Which share of O replaced by N brings the lattice parameter c of Ga2O3 (C2/m) to 5.823 Å? We accept results within 0.001 Å. Each run is done with VASP 6.6.1 at the PBEsol level. Runs can be done at 0, 5.56, 8.33 and 16.67 % and nowhere else. Any answer has to come from one of these settings.

Run 1 is at 16.67 % and gives 5.841 Å. Run one sat at the edge of the available settings. The value it gave was too high. So the search can only move one way from here. Next up is 8.33 %, which gives 5.829 Å. A straight line through the last two points hits the target near 4.2 %. Running at 5.56 %, the closest setting, gives 5.823 Å. The result falls within the tolerance. The search is done, with three runs in total.